### Locating a wanted band gap among crystals of space group P4/nmm

This entry searches 10 crystals of space group P4/nmm for a band gap of 4.35 eV within 0.10 eV, calculating one candidate at a time by r2SCAN+rVV10 in VASP. Before these calculations I relaxed the crystal structures with a different method, PBE. I list the candidates with their mean atomic mass, which is known in advance.

```
candidate  mean atomic mass (u)
LaHO                         52
BaCdSbF                      98
ZrSiS                        50
BaMnSbF                      83
TaVN                         82
TaPO5                        42
In2Au                       142
KMgSb                        62
TaAlN                        74
LaPd2Sb2                    119
```

I choose candidates with the help of earlier results for crystals of space group P4/nmm: in these, the mean atomic mass and the band gap mostly move in opposite directions, so a higher mean atomic mass points to a smaller band gap.

LaHO comes first and gives 2.71 eV. The result stays under the target, so the next candidate should have a lower mean atomic mass. For TaPO5, with 42 u, I get 4.29 eV. This is the crystal I was looking for.